# Finding the biaxial strain in the (100) plane that gives Al2CuRu (P4/mmm) a set minimum optical phonon frequency

For Al2CuRu (P4/mmm), we search for the biaxial strain in the (100) plane that brings the minimum optical phonon frequency to 140.70 cm⁻¹. A result within 0.50 cm⁻¹ counts as a match. The method is PBE, and the program is VASP 6.6.1. Only the following settings are possible for the runs: -3, -2, -1 and 0 %.

We begin with a run at 0 %. It gives 135.26 cm⁻¹. The search started at one end of the range, and the result was too low. That leaves only the settings on one side. I chose −1 % for the next run. The result was 138.62 cm⁻¹. The last two runs give a linear estimate of about −1.6 %. The nearest available setting is −2 %. It gives 140.57 cm⁻¹. That is close enough to the target of 140.70 cm⁻¹. The search stops here.